Using SevenNet-0 in SevenNet 0.13.0, I searched for the biaxial strain in the (001) plane at which Ti2Ta2Nb2C3 (C2/m) has a volume per atom of 14.168 Å³, within 0.020 Å³. My runs can be set up at -0.75, 0, +0.75 and +1.5 % and nowhere else.

The first run, at 0 %, gives 13.928 Å³. The current value is too low. From physics, stretching a crystal usually gives it more volume. The next setting is therefore +1.5 %, and there the value is 14.165 Å³. With this result the search is finished, after two runs in total.